**Which biaxial strain in the (001) plane gives RbMnF3 (cubic perovskite) the in-plane stress we want**

What biaxial strain in the (001) plane puts the in-plane stress of RbMnF3 (cubic perovskite) at -2.9 GPa? Within 0.2 GPa is good enough. We try settings one by one with PBEsol in Quantum ESPRESSO. Runs are possible at -2, -1, +1 and +2 %. That's the full list.

We start at +2 %. That gives 2.2 GPa. Right now we are too high. Here is the physics: more stretching needs more tensile stress. That points to +1 %. The result is 1.2 GPa.

Put a straight line through those two points. The target sits at roughly -3.1 %. We run -2 %, the nearest setting, and get -2.8 GPa. That is close enough to -2.9 GPa. The search is done after three runs.